This entry follows a search among 10 films that contain antimony for an ionisation energy of 4.736 eV, to within 0.050 eV. Each candidate was calculated in turn with r2SCAN in VASP. Structures were relaxed with PBEsol first, and the properties were then calculated on those fixed structures with a different method.

Below, each candidate is listed with its band gap as found in earlier calculations.

| candidate | crystal structure | film | band gap (eV) |
|---|---|---|---|
| InSb(10-10) | wurtzite | 12.0 Å | 0.9 |
| In3BiSb2(10-10) | – | 12 Å, Bi at the surface | 0.6 |
| GaBSb2(11-20) | R3m | 4.0 Å | 1.1 |
| CaSb2O6(11-20) | P-31m | 7.9 Å | 2.2 |
| SrZn2SbAs(11-20) | P3m1 | 8.7 Å | 1.1 |
| LiSbTe2(10-10) | P-3m1 | 14.8 Å | 1.0 |
| InAlSb2(11-20) | R3m | 9.0 Å | 1.0 |
| AlBSbAs(11-20) | R3m | 7.7 Å | 0.8 |
| LiMgSb(110) | half-Heusler | 6.7 Å | 0.5 |
| Al2SbAs(110) | – | 9 Å, As at the surface | 1.1 |

Among films that contain antimony, a larger band gap has mostly gone with a higher ionisation energy in earlier results, and the search uses this.

The search begins with GaBSb2(11-20), which gives 5.216 eV. Since the value is too high, the next candidate should have a smaller band gap. That is InSb(10-10), at 0.9 eV, and it yields 4.729 eV. At 4.729 eV, the InSb(10-10) result meets the target, and two runs were needed in all.